Tuning the minimum direct gap of MoS2 (R3m) through the biaxial strain in the (0001) plane

For MoS2 (R3m), we look for the biaxial strain in the (0001) plane that brings the minimum direct gap to 2.02 eV, allowing a tolerance of 0.01 eV. Each run is a PBE+D2 calculation in Quantum ESPRESSO. Before these calculations, the structures were relaxed with a different method, PBE+D3(BJ). Keep in mind that runs are possible at -3, -2, -1 and 0 % and at no other settings.

A first run at 0 % gives a value of 1.77 eV. Since the first run sat at an extreme setting and gave too low a value, only one direction is left to search. The next run used -1 %. It gave 1.89 eV.

By a linear estimate through the last two runs, the target lies near -2.1 %. The run at -2 %, the nearest available setting, gives 2.02 eV. The result is within the tolerance of the target value, so no further runs are needed. In total the search took three runs.

The table below lists all the runs described above, in the order in which they were carried out.

| strain (%) | minimum direct gap (eV) |
|---|---|
| 0 | 1.77 |
| -1 | 1.89 |
| -2 | 2.02 |